Problem: for TaSeN (P2_1/c), which strain along [010] under uniaxial stress brings the mean nearest-neighbour distance to 2.2599 Å within 0.0002 Å? Each trial is an r2SCAN calculation in VASP. The search is restricted to -1.6, -0.8, 0, +0.8 and +1.6 %, since no other settings can be run.

At 0 %, the first run gives 2.2576 Å. Too low. A single run does not tell the direction, so we try -1.6 % as well and get 2.2599 Å. This lies within the tolerance, so the search ends after two runs.